At which biaxial strain in the (001) plane does the band gap of SnSiO4 (Cmmm) reach 4.77 eV, within 0.03 eV? I answer this with G0W0@PBEsol calculations in VASP 6.6.1. For the structures themselves I relied on a prior relaxation with PBEsol. You can choose among -3, -2, -1 and 0 %, since these are the settings at which runs can be done.

I start at -2 % and get 4.57 eV. Since the result is too low and one run shows no direction, I add a run at -3 %. It gives 4.77 eV. This is within the tolerance of the target, so I stop here after two runs.